Using PET-OMat-S in UPET 0.3.1, we calculate the maximum zone-centre phonon frequency without LO shift of 9 crystals of space group Amm2 one by one until a value of 184.7 cm⁻¹, within 9.0 cm⁻¹, is found.

Earlier calculations provide the bulk modulus of every candidate. These values are collected in the following table.

| candidate | bulk modulus (GPa) |
|---|---|
| Zn3GaNi3Pb | 89.1 |
| Hf2MnAl2Mo | 137.5 |
| Al4CoNiPt2 | 164.6 |
| TaNb2P3 | 191.1 |
| TiAl4Mo | 118.3 |
| ZrNbAg2 | 119.2 |
| HfNbSi4 | 140.2 |
| ZrTi9Ge6 | 124.2 |
| GdYGe2 | 67.8 |

Among crystals of space group Amm2, a higher bulk modulus mostly goes with a higher maximum zone-centre phonon frequency without LO shift, as earlier results show. This tells us which candidates to try first.

For HfNbSi4, the first candidate, the calculation yields 426.6 cm⁻¹.

Since the value is too high, we choose GdYGe2, which has a lower bulk modulus of 67.8 GPa. The calculation yields 191.6 cm⁻¹.

The result agrees with the target within the tolerance, so the search ends with this crystal.